In this example we search 13 indium vacancies for a defect formation energy of 2.74 eV, allowing 0.20 eV, and we calculate the defect formation energy of one candidate at a time with PET-OMat-S in UPET 0.3.1.

The following table summarises the outward shift of the neighbours for all candidates, as obtained in earlier calculations.

| candidate | crystal structure | defect | mean outward shift of neighbours (Å) |
|---|---|---|---|
| GaInN2 | P3m1 | In vacancy (site 2 of 2), cell of 31 atoms | 0.155 |
| GaInSbP | R3m | In vacancy, cell of 27 atoms | -0.476 |
| In3BiO6 | R3 | In vacancy (site 3 of 3), cell of 29 atoms | 0.249 |
| La3InN | Pm-3m | In vacancy, cell of 39 atoms | 0.034 |
| AlIn2Sb2P | P3m1 | In vacancy (next to 1 P and 3 Sb), cell of 23 atoms | -0.418 |
| In3Cu8Ag | R3m | In vacancy (next to 3 Ag, 12 Cu and 1 In), cell of 35 atoms | -0.055 |
| AlInIr6 | P4/mmm | In vacancy, cell of 31 atoms | -0.127 |
| Ga2InN3 | I-4m2 | In vacancy, cell of 29 atoms | 0.108 |
| AlIn2SbP2 | Imm2 | In vacancy (next to 4 P), cell of 29 atoms | -0.200 |
| Al4In2PN5 | P3m1 | In vacancy (4-fold site), cell of 35 atoms | 0.185 |
| Sc2Al2InN5 | R-3m | In vacancy, cell of 39 atoms | 0.083 |
| GaIn2As3 | P3m1 | In vacancy (site 2 of 2), cell of 23 atoms | -0.261 |
| In4Sb3P | Pmm2 | In vacancy (next to 4 Sb), cell of 31 atoms | -0.498 |

Earlier results for indium vacancies show that those with a larger outward shift of the neighbours mostly have a higher defect formation energy, and this guides our choice among the candidates.

1. For the first candidate, the In vacancy in GaInSbP, the defect formation energy comes to 0.65 eV.
2. As the last result is too low, we pick the In vacancy in AlInIr6, whose outward shift of the neighbours of -0.127 Å is larger, and find 1.96 eV.
3. By a linear estimate from the last two results, the target should lie at an outward shift of the neighbours of about 0.081 Å. The candidate left that comes nearest is the In vacancy in Sc2Al2InN5, with 0.083 Å, and its result is 3.32 eV.
4. A linear estimate from the last two results places the target near an outward shift of the neighbours of -0.007 Å. Among those left, the In vacancy in La3InN comes closest with 0.034 Å, and the calculation gives 2.83 eV.

With this result inside the tolerance, we have found the crystal we were looking for.